This page records a search for the pressure that brings the lattice parameter a of Si3Ge4Pb2C (R3m) to 3.83 Å (tolerance 0.01 Å), using PBEsol as implemented in VASP 6.6.1. Results can be obtained at 0, 1.5, 3 and 4.5 GPa, but not at intermediate or further settings.

Starting at 0 GPa, the calculation returns 3.93 Å.

So far the value is too high. It is known that pressure usually shortens the lattice parameters. The search therefore continues with 1.5 GPa, and the result is 3.90 Å.

The last two runs, joined by a straight line, point to approximately 5.0 GPa. At 4.5 GPa, the closest available setting, the value is 3.83 Å.

The result is within the tolerance, so no further runs are needed. The search required three runs in total.